Calculations with PET-OMat-S+D3(BJ) in UPET were run on one candidate at a time to find which of 12 crystals of two elements had a volume per atom of 18.5 Å³, within 0.8 Å³. Values of mean atomic mass, available in advance for all candidates, are listed here.

\begin{tabular}{lrr}
\hline
candidate & structure & mean atomic mass (u) \\
\hline
Tl2O & R-3m & 142 \\
PF5 & I4/m & 21 \\
ZnO & wurtzite & 41 \\
SnO2 & Fd-3m & 50 \\
Sc4C3 & R-3m & 31 \\
CO2 & Pa-3 & 15 \\
MgCl2 & P-4m2 & 32 \\
SrCl2 & Pnnm & 53 \\
Al2O3 & R-3c & 20 \\
SiO2 & fluorite & 20 \\
SiO2 & P6\_222 & 20 \\
Li3Bi & P6\_3/mmc & 57 \\
\hline
\end{tabular}

Earlier results for crystals of two elements showed that those with a higher mean atomic mass mostly had a larger volume per atom. This guided the choice of candidates.

The search began with MgCl2, whose volume per atom came out as 26.0 Å³. The result was above the target, so the next candidate had a lower mean atomic mass. This was CO2 (15 u), which gave 15.3 Å³. Since the last result fell short of the target, Sc4C3 was tried next, as its mean atomic mass of 31 u was higher. It gave 15.7 Å³. The search ended without a match. Based on the results so far and the rule that guided the search, the wanted crystal was expected to have a mean atomic mass between 31 u and 32 u, but none of the untried candidates fell in that range. The closest result was that of Sc4C3, at 15.7 Å³.